Finding the pressure that gives CoPt2RuSi4 (Pm) a chosen maximum atomic spin moment

In this search, the setting that changes is the pressure, and the goal is a maximum atomic spin moment of 0.048 μB for CoPt2RuSi4 (Pm), within 0.006 μB. All runs use PBEsol in VASP 6.6.1. Only the following settings can be computed: 0, 1.5, 3, 4.5 and 6 GPa.

We begin at 1.5 GPa, which gives 0.086 μB.

That is too high, and a single run does not show which way to move, so a second run is made at 4.5 GPa. It gives 0.034 μB.

Following a straight line through the latest two runs leads to roughly 3.7 GPa. At 3 GPa, the closest setting, the value is 0.066 μB.

Two adjacent settings, 3 GPa and 4.5 GPa, produce results on opposite sides of 0.048 μB, but both are too far from it to count. The search therefore finds no suitable setting. The closest result belongs to 4.5 GPa, at 0.034 μB, and linear interpolation between the two puts the target near 3.8 GPa.